For NaTi2BiO6 (C2/m), which biaxial strain in the (100) plane brings the density to 4.41 g/cm³, give or take 0.01 g/cm³? We find out by running PBE in VASP. Only the settings -2, -1, 0, +1 and +2 % can actually be computed here.

A first run at -1 % comes out at 4.52 g/cm³.
So far the result is too high. We know that stretching a crystal usually lowers its density. That points us to +1 %, and this run gives 4.41 g/cm³.
That meets the target, so we stop after two runs.